# Screening crystals of the CsCl type that contain molybdenum for a chosen formation energy

The question here is which of 9 crystals of the CsCl type that contain molybdenum has a formation energy of -0.170 eV/atom, within 0.020 eV/atom. We calculate the formation energy one candidate at a time with PBE in VASP.

Each candidate's volume per atom is already known from earlier calculations, and the table collects them:

```
candidate  volume per atom (Å³)
MoSi                       14.1
ReMo                       15.4
TaMo                       16.8
RuMo                       15.1
WMo                        16.0
TiMo                       15.8
CoMo                       13.5
NbMo                       16.8
NiMo                       13.4
```

To choose the next candidate, we lean on earlier results for crystals of the CsCl type that contain molybdenum, which show that those with a larger volume per atom mostly have a lower formation energy.

We begin with NiMo. The calculation gives 0.278 eV/atom. The result exceeds the target, so a larger volume per atom is needed. WMo has 16.0 Å³ and gives -0.013 eV/atom. The result exceeds the target. The next choice, TaMo, has a larger volume per atom of 16.8 Å³ and gives -0.183 eV/atom. This is the crystal we were looking for, so the search ends here.